For Ba2ZrTiO6 (P4/mmm), runs with LDA in VASP search for the strain along [001] under uniaxial stress that brings the volume per atom to 13.65 Å³, within 0.02 Å³. At settings other than 0, +1.5, +3 and +4.5 %, no runs can be done.

At 0 %, the first run gives 13.41 Å³. Next is +3 %, chosen because stretching a crystal usually gives it more volume and the value so far is too low. It gives 13.59 Å³. A straight line through the last two runs reaches the target at about +4.0 %. The nearest available setting, +4.5 %, gives 13.68 Å³. Neither +3 % nor +4.5 % hits the target of 13.65 Å³ within the tolerance, although the two neighbouring settings bracket it. With 13.68 Å³, +4.5 % comes closest. On a straight line between their results, the target falls at about +4.0 %.